## Finding the share of Fe replaced by Ni that gives FeO (rock salt) the wanted lattice parameter a

Goal: find the share of Fe replaced by Ni at which the lattice parameter a of FeO (rock salt) is 4.254 Å, give or take 0.005 Å. The calculations are done with PBE in VASP. Only a fixed set of settings is available for runs, namely 0, 25, 50, 75 and 100 %.

Our first run is at 50 %, with a result of 4.276 Å. The value is too high, but one run does not show the direction. We try 0 % next and get 4.310 Å. A linear estimate based on the last two runs lands at about 82 %. The run at the nearest setting, 75 %, gives 4.252 Å. With that, the result is inside the tolerance and no further runs are needed.